## Finding the strain along [11-20] under uniaxial stress that gives AlBPN (P-6m2) a chosen volume per atom

The volume per atom of AlBPN (P-6m2) is to be brought to 14.02 Å³, within 0.02 Å³, by a suitable choice of strain along [11-20] under uniaxial stress. The calculations use LDA in CP2K 2026.2. Runs are possible at -4.5, -3, -1.5 and 0 %, and not at any setting in between.

The search starts at -1.5 %, with a result of 13.88 Å³.

It is known that stretching a crystal usually gives it more volume. As the value obtained so far is too low, the search moves to 0 %, and the result there is 14.02 Å³.

This is within the tolerance of the target, so the search ends after two runs.